The task is to find, among 11 films that contain rubidium, a crystal whose ionisation energy is 5.73 eV to within 0.09 eV. The ionisation energy is computed with r2SCAN in GPAW 26.7.0, one crystal after another. Before starting, it helps to collect what earlier calculations tell us about the band gap of each candidate:

| candidate | crystal structure | film | band gap (eV) |
|---|---|---|---|
| RbInTe2(101) | I4/mcm | 11.3 Å | 1.69 |
| Rb2SnCl6(111) | Fm-3m | 11.7 Å | 3.26 |
| Rb2PdC2(11-20) | P-3m1 | 8.0 Å | 1.05 |
| RbAuI3(100) | C2/m | 5.9 Å | 0.91 |
| CsRb2I3(001) | – | 12 Å, Rb at the surface | 4.33 |
| RbNaF2(110) | P4/mmm | 5.3 Å | 5.17 |
| RbBr(110) | rock salt | 14.9 Å | 4.44 |
| RbYS2(11-20) | R-3m | 6.1 Å | 2.15 |
| RbF(001) | rock salt | 17.2 Å | 5.70 |
| Rb2KCl3(110) | – | 8 Å, Rb at the surface | 4.97 |
| Rb2CO3(10-11) | P6_3/mcm | 4.1 Å | 3.34 |

Previous results for films that contain rubidium indicate that the ionisation energy is mostly higher when the band gap is larger. That helps us choose among the candidates.

We start with Rb2CO3(10-11) and obtain 3.69 eV.

With the value too low, the next choice is RbF(001), which has a larger band gap of 5.70 eV and gives 6.05 eV.

A straight line through the last two results puts the target at a band gap of about 5.38 eV. Of the crystals left, RbNaF2(110) comes nearest (5.17 eV), and it gives 5.73 eV.

The search ends here, since this is the crystal we wanted.